Find, with PBE in CP2K, the biaxial strain in the (100) plane that gives TiSnPb2O6 (Pmm2) a minimum direct gap of 2.101 eV within 0.010 eV. The crystal structures were relaxed beforehand with PBEsol. The search is restricted to the settings -1, 0, +1 and +2 %.

Start at 0 %, which gives 2.034 eV. Too low, so a probe at +2 % follows and gives 1.885 eV. Drawing a straight line through the last two results gives roughly -0.9 %. The closest setting, -1 %, yields 2.099 eV. This is within the tolerance of the target, so the search ends.